To find a density of 3.1 g/cm³ within 0.2 g/cm³ among 10 crystals of space group R3m that contain oxygen, candidates are calculated one at a time with PBE+D3(BJ) in VASP 6.6.1.

For all candidates, the mean atomic mass is known beforehand and listed below.

```
candidate      mean atomic mass (u)
RbKBr2O8                       34.4
Al2CO                          20.5
LiPO3                          17.2
Y2TeSeO                        80.1
Bi2TeSeO                      128.1
AlCuSeO                        46.4
Ca3AsPO8                       27.2
AgAuCl2O8                      42.0
AlGa3Ag4Se4O4                  65.5
As2Te2O                        84.2
```

The choice uses the trend found earlier for crystals of space group R3m that contain oxygen: a higher mean atomic mass mostly comes with a higher density.

For the first candidate, AlCuSeO, the density is 5.2 g/cm³. This is too high, so a crystal with a lower mean atomic mass follows: LiPO3 (17.2 u), which gives 1.9 g/cm³. A straight line through the last two points gives a mean atomic mass of about 27.8 u. We take Ca3AsPO8, whose mean atomic mass of 27.2 u is nearest among those left, and obtain 3.7 g/cm³. The straight line through the last two results reaches the target near a mean atomic mass of 23.9 u. The nearest candidate left is Al2CO (20.5 u), with 3.0 g/cm³. It is thus the crystal sought, identified after four runs.